### Which pressure gives the wanted mean nearest-neighbour distance for K2GaBO4 (F-43m)

The question was which pressure brings the mean nearest-neighbour distance of K2GaBO4 (F-43m) to 1.9081 Å, give or take 0.0020 Å. I answered it with LDA runs in GPAW 26.7.0. We can only run it at 0, 2.5, 5 and 7.5 GPa.

At 7.5 GPa, the result was 1.8882 Å. The value so far is too low. We know that pressure usually brings the atoms closer together. So I tried 5 GPa next. It gives 1.8983 Å.

A straight line through the two latest results hits the target near 2.6 GPa. The nearest setting is 2.5 GPa, and there the result was 1.9092 Å. This lies within the tolerance of the target. The search took three runs.